## Which biaxial strain in the (0001) plane gives LiAlO2 (R-3m) the band gap I want

This page records a search for the biaxial strain in the (0001) plane that brings the band gap of LiAlO2 (R-3m) to 5.806 eV (tolerance 0.040 eV), using PBEsol in Elk 10.4.9. Before these calculations, the structures had been relaxed with PBE. Runs are possible at -1, 0, +1 and +2 % and at no other settings.

First run: 0 %, result 6.083 eV. The result is too high. I made a second run at +2 % to find the direction, and it gives 5.532 eV. From a linear estimate over the last two runs, the target should be near +1.0 %. The nearest setting I can use is +1 %: 5.805 eV. That is within the tolerance, so the search ends here.

I have put every run from the steps above into the following table, in the order they were made.

\begin{tabular}{lr}
\hline
strain (\%) & band gap (eV) \\
\hline
0 & 6.083 \\
2 & 5.532 \\
1 & 5.805 \\
\hline
\end{tabular}